Strain along [1-100] under uniaxial stress as a control parameter for the density of Sr3CrN3 (P6_3/m)

The aim here is to find the strain along [1-100] under uniaxial stress at which the density of Sr3CrN3 (P6_3/m) equals 4.096 g/cm³ to within 0.004 g/cm³. The calculations use PET-OMat-S as implemented in UPET 0.3.1. Calculations are available only at 0, +1, +2 and +3 %.

A first calculation at 0 % yields 4.174 g/cm³. So far the value is too high. It is known that stretching a crystal usually lowers its density. The next run accordingly used +1 % and obtained 4.149 g/cm³. A straight line through the previous two results crosses the target at about +3.1 %. Taking the nearest available setting, +3 %, yields 4.093 g/cm³. This lies within the tolerance, and the search ends after three runs.